**Tuning the lattice parameter a of CoNi4Si10 (R-3m) by pressure**

This search aimed to find the pressure that brings the lattice parameter a of CoNi4Si10 (R-3m) to 3.771 Å, within 0.003 Å. All runs used PBE in SIESTA. Only the settings 0, 3, 6 and 9 GPa were available for the runs.

A first run was made at 6 GPa and gave 3.793 Å. Because pressure usually shortens the lattice parameters and the last result was too high, the next setting followed directly: 9 GPa. Its run gave 3.773 Å. The value was within the tolerance, so we stopped after two runs.